## Screening crystals with the zinc-blende structure for a target lattice parameter a

Which of 14 crystals with the zinc-blende structure has a lattice parameter a of 6.39 Å, to within 0.07 Å? To answer this, the lattice parameter a is calculated candidate by candidate with PBEsol, using VASP. The following table lists the mean atomic mass of each candidate, which is already known.

| candidate | mean atomic mass (u) |
|---|---|
| SmS | 91.2 |
| InF | 66.9 |
| LiF | 13.0 |
| NaH | 12.0 |
| BeTe | 68.3 |
| IrBi | 200.6 |
| GaF | 44.4 |
| PbO | 111.6 |
| GaAs | 72.3 |
| ZrB | 51.0 |
| BP | 20.9 |
| SnTe | 123.2 |
| GeS | 52.3 |
| CdS | 72.2 |

Earlier results for crystals with the zinc-blende structure show that those with a higher mean atomic mass mostly also have a larger lattice parameter a, and this guides the choice of the next candidate.

We begin with LiF, and the calculation gives 4.30 Å.

Since the result lies below the target, we turn to a crystal with a higher mean atomic mass, namely SnTe at 123.2 u. It gives 7.09 Å.

By a straight line through the last two results, the target lies near a mean atomic mass of 95.6 u. SmS comes closest among the rest (91.2 u) and gives 6.35 Å.

After three runs, SmS is found to meet the target of 6.39 Å, with a value of 6.35 Å.